At which biaxial strain in the (100) plane does the density of Ga2Ru (Fddd) reach 9.26 g/cm³, within 0.03 g/cm³? Calculations with r2SCAN in the unnamed plane-wave code answer this. Calculations are available only at -2, -1, 0, +1 and +2 %.

The search begins at 0 %, giving 9.51 g/cm³. With the value too high and given that stretching a crystal usually lowers its density, the next run uses +1 %. It gives 9.39 g/cm³.

A straight line through the last two runs reaches the target at about +2.1 %. The nearest available setting, +2 %, gives 9.26 g/cm³. This meets the target within the tolerance, and no further runs are needed.